Selecting one of the crystals of three elements by its band gap

Calculations with HSE06@PBE in GPAW 26.7.0 are run on 10 crystals of three elements, one after the other, until one has a band gap of 3.9 eV within 0.2 eV. All structures had first been relaxed using PBEsol.

We already have the mean atomic mass for every candidate, as follows.

\begin{tabular}{lr}
\hline
candidate & mean atomic mass (u) \\
\hline
Cs3Bi2Cl9 (P321) & 81 \\
CsSrH3 (cubic perovskite) & 45 \\
BaLiAs (P6\_3/mmc) & 73 \\
Na4H3Cl (Pm-3m) & 16 \\
In6AsP5 (P-4m2) & 77 \\
Ge3SnSe8 (P-4) & 81 \\
ZrSiO4 (Cmc2\_1) & 31 \\
Zr3SiO8 (Amm2) & 36 \\
MgAl2O4 (R3m) & 20 \\
RbC2N3 (Pbcm) & 25 \\
\hline
\end{tabular}

For crystals of three elements, a higher mean atomic mass mostly goes with a smaller band gap. The choice of candidate follows this.

1. MgAl2O4 is calculated first. The band gap is 6.4 eV.
2. The value is above the target, so we pick a higher mean atomic mass. CsSrH3 has 45 u and gives 3.8 eV.

This meets the target of 3.9 eV. The search ends here.